# Films that contain palladium screened by net spin moment per atom

Out of 12 films that contain palladium, one with a net spin moment per atom of 0.292 μB is sought, within 0.060 μB. Each candidate is calculated in turn with PBE in VASP. Previous calculations provide the density of states near the Fermi level for all candidates:

| candidate | crystal structure | film | DOS within 0.2 eV of the Fermi level (states/eV per atom) |
|---|---|---|---|
| MnZnPd2(110) | Pmmm | 9.0 Å | 0.4 |
| NiAg2Pd(110) | Pmmm | 4.6 Å | 1.0 |
| Co2Pd(10-10) | P6_3/mmc | 14.5 Å | 1.3 |
| Ni3Pd(111) | Cu3Au type | 6.3 Å | 1.9 |
| Fe3Co2Pd(100) | Cmmm | 4.0 Å | 0.9 |
| CoNi3PdPt(100) | – | 13 Å, Pd at the surface | 1.4 |
| Ni2Pd7(110) | – | 12 Å, Ni at the surface | 1.6 |
| PdPtRh(0001) | – | 14 Å, Pt at the surface | 2.0 |
| CoPd3(111) | Cu3Au type | 6.7 Å | 1.4 |
| Ni4Pd(10-11) | R-3m | 6.7 Å | 1.7 |
| FeCo2Pd(110) | P4mm | 3.7 Å | 1.0 |
| NiPd5(10-10) | P-3m1 | 4.8 Å | 1.8 |

For films that contain palladium, earlier results show that the net spin moment per atom is mostly smaller where the density of states near the Fermi level is higher. This helps in choosing which candidate to try.

1. The first candidate is CoPd3(111). Its net spin moment per atom comes out as 0.766 μB.
2. Too high. The search moves to a higher density of states near the Fermi level and takes NiPd5(10-10) (1.8 states/eV per atom). Its result is 0.315 μB.

The result meets the target value 0.292 μB. This crystal is the one sought, found after two runs.